**Finding the strain along [001] under uniaxial stress that gives SiO2 (Pna2_1) a chosen uniaxial stress**

For SiO2 (Pna2_1), the uniaxial stress should reach 3.05 GPa, within 0.30 GPa. The strain along [001] under uniaxial stress needed is found with Tersoff in LAMMPS 22 Jul 2025. The choice is limited to -3, -1.5, +1.5 and +3 %, since runs are possible only there.

The first result, at -3 %, is -2.68 GPa.
So far the result is too low, and more stretching needs more tensile stress. The search therefore continues with -1.5 %, giving -1.37 GPa.
Through the last two results, a straight line meets the target at about +3.6 %, so the next run is at +3 %. It gives 2.93 GPa.
This meets the target: at +3 % the value is 2.93 GPa, found after three runs.